Finding the share of Ag replaced by Co that gives Ag (fcc) a chosen density

The aim is to find the share of Ag replaced by Co at which Ag (fcc) has a density of 9.488 g/cm³, within 0.050 g/cm³. The runs were made with MACE-MPA-0 in MACE. Only the settings 0, 25, 50, 75 and 100 % are available for runs.

The search starts at 100 %, with a result of 8.977 g/cm³. The search began at the edge of the available settings, where the result came out too low. This leaves one direction open, and the run with 75 % gives 9.356 g/cm³. That step was in the right direction but too small, and the next run is at 50 %. It yields 9.505 g/cm³. The result lies within the tolerance, and the search stops here.